## Which biaxial strain in the (001) plane gives the target mean nearest-neighbour distance for Na4Au3 (Cmmm)

I wanted to find the biaxial strain in the (001) plane at which Na4Au3 (Cmmm) had a mean nearest-neighbour distance of 2.828 Å, to within 0.001 Å, and ran PBEsol calculations in VASP to find it. Only the settings -0.5, 0, +0.5 and +1 % were available for runs, so I could not check anything in between.

The starting point was +0.5 %, and the run there gave 2.832 Å. This was too high. With only one result I could not tell which way to move, so the second run was at 0 %, giving 2.835 Å. From a linear estimate based on the last two runs, the target lay at about +1.17 %. I used +1 %, the nearest setting available, and got 2.828 Å. Since that was close enough to 2.828 Å, no further runs were needed.